Which of the crystals that contain aluminium has the wanted elastic constant C44

There are 12 crystals that contain aluminium to choose from. We want one whose elastic constant C44 is 82 GPa, to within 4 GPa. The elastic constant C44 is calculated for each candidate in turn, with SIESTA at the RPBE level.

For each candidate, the volume per atom is known from earlier calculations. The table lists these values.

| candidate | structure | volume per atom (Å³) |
|---|---|---|
| ScAlO3 | R3c | 10.197 |
| ScAl | CsCl type | 19.718 |
| Al2Co | CdI2 type | 13.215 |
| AlSb | wurtzite | 30.921 |
| Al2PN | P3m1 | 15.558 |
| AlIr | CsCl type | 13.875 |
| Al2O3 | R-3c | 8.869 |
| MgAlHC | P4/mmm | 10.344 |
| AlCo | CsCl type | 11.858 |
| Sc3AlO6 | R3 | 11.266 |
| Al4CoPt | I422 | 15.511 |
| AlGaInP3 | P3m1 | 23.395 |

For crystals that contain aluminium, earlier results link volume per atom and elastic constant C44. As the volume per atom rises, the elastic constant C44 usually falls. The choice follows that link.

The search begins with AlGaInP3, which gives 35 GPa.

The value falls short. Al2PN has a smaller volume per atom, namely 15.558 Å³. We calculate it and get 51 GPa.

This is too low. So we pick a crystal with a smaller volume per atom: Sc3AlO6, at 11.266 Å³. It gives 83 GPa.

The result is close enough to the target. So this crystal is the one we wanted.